The band gap across crystals of space group C2 that contain nitrogen and how to hit a target

To find which of 12 crystals of space group C2 that contain nitrogen has a band gap of 2.05 eV within 0.05 eV, we run PBE calculations in GPAW 26.7.0, one candidate at a time.

The mean nearest-neighbour distance of every candidate is already known from earlier calculations. The table below collects these values.

| candidate | mean nearest-neighbour distance (Å) |
|---|---|
| Sc4AlInN6 | 2.182 |
| YSc2AlIn2N6 | 2.190 |
| Ge3Sn3N8 | 1.912 |
| MgGeSn2N4 | 2.045 |
| Zr3Si2GeN8 | 1.823 |
| Zr3Si3N8 | 1.813 |
| Si3Ge2SnN8 | 1.787 |
| YSc2Al2InN6 | 2.141 |
| Zr3Ge3N8 | 1.910 |
| Hf3Ge3N8 | 1.912 |
| Zr3SiGe2N8 | 1.873 |
| Al4N3F3 | 1.886 |

For crystals of space group C2 that contain nitrogen, a larger mean nearest-neighbour distance has mostly gone along with a smaller band gap in earlier results. That trend guides which candidate to try.

We begin with Hf3Ge3N8, whose band gap comes out as 1.73 eV.

With the result below the target, we try Zr3Si2GeN8, whose mean nearest-neighbour distance of 1.823 Å is smaller. Its result is 1.67 eV.

The outcome for Zr3Si2GeN8 runs against the rule of thumb, so the mean nearest-neighbour distance cannot be all that matters. We proceed with the remaining candidates. With the result below the target, we try Si3Ge2SnN8, whose mean nearest-neighbour distance of 1.787 Å is smaller. Its result is 2.06 eV.

This crystal fits the target of 2.05 eV, which ends the search.